At which biaxial strain in its plane does the band gap of BiSbS3 (single layer) reach 0.682 eV, within 0.010 eV? Calculations with PBE in FLEUR answer this. Structure relaxation was done with PBEsol prior to the calculations listed here. The data set covers 0, +0.8, +1.6 and +2.4 % and no other settings.

We start at +0.8 %. This gives 0.795 eV. This is too high. One run does not show which way to go, so a second run is made at 0 %. It gives 0.868 eV. A linear estimate from the last two runs gives about +2.04 %. We run at the nearest setting, +2.4 %, and get 0.651 eV. The target lies between the results at +0.8 % and +2.4 %. So the next run is at +1.6 %, between them. It gives 0.718 eV. The search ends without a match. The target, 0.682 eV, falls between the results for +1.6 % and +2.4 %. These are neighbouring settings, but neither is close enough. +2.4 % comes closest, at 0.651 eV. Linear interpolation puts the target near +2.03 %.